**Matching a target minimum direct gap among films with (001) faces**

The question is which of the 9 films with (001) faces reaches a minimum direct gap of 4.23 eV within 0.09 eV. Each candidate gets its own calculation with HSE06 in the unnamed plane-wave code.

The candidates and their mean nearest-neighbour distances from earlier calculations are listed in the table.

```
candidate      crystal structure    film  mean nearest-neighbour distance (Å)
Bi2SO2(001)                 Pnnm   7.6 Å                                 2.25
NbGaO4(001)                 P2/c   7.4 Å                                 1.88
Sr5TeSe4(001)               I4/m  12.6 Å                                 3.11
TaGaO4(001)                 P2/c   5.0 Å                                 1.85
ScVO4(001)                I4_1/a   5.3 Å                                 1.76
GaBiO3(001)                 Pcca   9.9 Å                                 1.89
LaAs2(001)                P2_1/c   5.1 Å                                 2.66
BaMoO4(001)               I4_1/a  12.6 Å                                 1.92
Ba2SrS3(001)                Immm  13.2 Å                                 3.03
```

For films with (001) faces, earlier results link mean nearest-neighbour distance and minimum direct gap. A larger mean nearest-neighbour distance usually comes with a smaller minimum direct gap. The next candidate is chosen on this basis. The first candidate is GaBiO3(001). Its minimum direct gap comes out at 2.89 eV. That is too low. The next candidate has a smaller mean nearest-neighbour distance. It is ScVO4(001), at 1.76 Å, and it gives 4.72 eV. The linear estimate from the last two results is a mean nearest-neighbour distance of about 1.79 Å. Among the remaining candidates, TaGaO4(001) is nearest, with 1.85 Å. The result is 4.65 eV. The result lies above the target. Next is NbGaO4(001), with a larger mean nearest-neighbour distance of 1.88 Å. It gives 4.27 eV. This is the crystal that was sought. The search ends.